# Finding the biaxial strain in the (0001) plane at which NaSbO3 (R-3) reaches a target electronic permittivity

Target: an electronic permittivity of 3.255 (tolerance 0.009) for NaSbO3 (R-3), to be reached by adjusting the biaxial strain in the (0001) plane. Method PBE, code VASP. No settings other than -1.2, 0, +1.2 and +2.4 % can be run.

A first calculation at 0 % yields 3.307. The value is too high, and a single point gives no direction. A second run at +2.4 % gives 3.433. The last two results, joined by a straight line, reach the target at about -1.0 %. At -1.2 %, the nearest available setting, the result is 3.259. That meets the target of 3.255. Search complete.